Finding the biaxial strain in the (111) plane at which Li2O (antifluorite) reaches a set volume per atom

Question: at which biaxial strain in the (111) plane does the volume per atom of Li2O (antifluorite) reach 8.24 Å³, within 0.02 Å³? I answer it with rigid-ion Morse calculations in LAMMPS 22 Jul 2025. I can only run the calculations at -2, -1, 0, +1 and +2 %.

I start at +2 %, which gives 8.44 Å³.

The last result is too high, and stretching a crystal usually gives it more volume. I therefore chose 0 % as the next setting. Result: 8.24 Å³. The result matches the target of 8.24 Å³ closely enough, so I end the search.